Task: among 10 crystals that contain nitrogen, find one whose longitudinal speed of sound is 7.20 km/s, within 0.10 km/s. The longitudinal speed of sound comes from PBEsol calculations in the unnamed code, done one at a time.

The known mean atomic masses of the candidates are listed below.

```
candidate  structure  mean atomic mass (u)
Ta2WN3         P-62m                  98.0
ZrNb3CN3        Amm2                  53.0
V2CN           P-6m2                  32.0
Zr2RuN      P6_3/mmc                  74.4
CrW3C2N2        Fmm2                  81.9
LuZrN2          R-3m                  73.6
Ta6CN2          P312                 125.1
Mg2TaN3         C2/m                  45.3
Sc3AlN4        P-6m2                  27.2
YSc4N5          Immm                  33.9
```

For crystals that contain nitrogen, earlier results show that the longitudinal speed of sound is mostly lower where the mean atomic mass is higher. This helps in choosing which candidate to try.

1. The search starts with Ta2WN3, which gives 6.00 km/s.
2. Since the value is too low, Zr2RuN is chosen next for its lower mean atomic mass, 74.4 u. It gives 6.17 km/s.
3. The value lies below the target, so the next candidate needs a lower mean atomic mass. Mg2TaN3, with 45.3 u, gives 7.27 km/s.

The result meets the target value 7.20 km/s. This crystal is the one sought, found after three runs.